Search over biaxial strain in the (001) plane for a prescribed minimum direct gap of In8Te2Se3S3 (Pm)

The biaxial strain in the (001) plane is varied until the minimum direct gap of In8Te2Se3S3 (Pm) equals 0.269 eV to within 0.010 eV. Each run is a calculation with PBE+D3(BJ) in ABINIT. The set of admissible settings is restricted to 0, +0.5, +1 and +1.5 %.

At 0 %, the starting point, the calculation returns 0.443 eV.

With the first run placed at the limit of the range and its value above the target, the choice of direction is fixed. The workflow proceeds to +0.5 %, for which the result is 0.354 eV.

From the last two points, a linear estimate puts the target at roughly +0.98 %. Using +1 %, the nearest available setting, the calculation gives 0.265 eV.

As this lies within the tolerance, the search terminates here.